InP (wurtzite): search over pressure for a target mean nearest-neighbour distance

Goal: a mean nearest-neighbour distance of 2.542 Å for InP (wurtzite), within 0.001 Å, by tuning the pressure. Calculations: Vashishta in LAMMPS. I can only run the calculations at 0, 0.5, 1 and 1.5 GPa.

First setting tried: 0 GPa. Result: 2.553 Å.

Result is too high. From physics, pressure usually brings the atoms closer together. Next I ran 1 GPa, and it gave 2.542 Å. Close enough to 2.542 Å. Search done.